### Selecting from sheets that contain tin by band gap

Which of 12 sheets that contain tin has a band gap of 1.194 eV, within 0.060 eV? We calculated the band gap with PBE+D3(BJ) in CP2K 2026.2, one candidate at a time. The table below lists the mean nearest-neighbour distance of each candidate from earlier calculations.

```
candidate,form,mean nearest-neighbour distance (Å)
CuSnO2,3 layers,2.04
SnPbAs2,single layer,2.68
Sn2Te2SeS,single layer,2.75
SnTeSe,single layer,2.82
Sn3Se2S4,2 layers,2.63
Sn4Te4SeS3,single layer,2.74
SnC,single layer,2.08
SnAsSe,single layer,2.54
SnSeS,4 layers,2.66
SnTeS,single layer,2.72
GeSnSe4,single layer,2.63
GeSn3C4,single layer,1.97
```

We guided the choice by a trend seen in earlier results for sheets that contain tin. Those with a larger mean nearest-neighbour distance mostly show a smaller band gap.

For GeSn3C4, the first candidate, the band gap is 1.402 eV.

The result exceeds the target. SnC, with its larger mean nearest-neighbour distance of 2.08 Å, gives 1.216 eV.

This is the crystal that was sought.